**Share of Cr replaced by W as a route to a target volume per atom in Cr3Pt (Pm-3n)**

Task: find the share of Cr replaced by W that gives Cr3Pt (Pm-3n) a volume per atom of 14.06 Å³, within 0.20 Å³. The answer comes from SevenNet-0 calculations done in SevenNet. The search is limited to the settings 0, 33.3, 50, 83.3 and 100 %, since runs are possible there and nowhere else.

A first run at 100 % gives 16.04 Å³.

An end setting was tried first, and the value it gave lies above the target. The remaining candidates are therefore all on one side. 50 % is next and yields 14.58 Å³.

A straight line through the last two runs reaches the target at about 32 %. The nearest available setting is 33.3 %, which gives 14.03 Å³.

This is within the tolerance. The search is complete.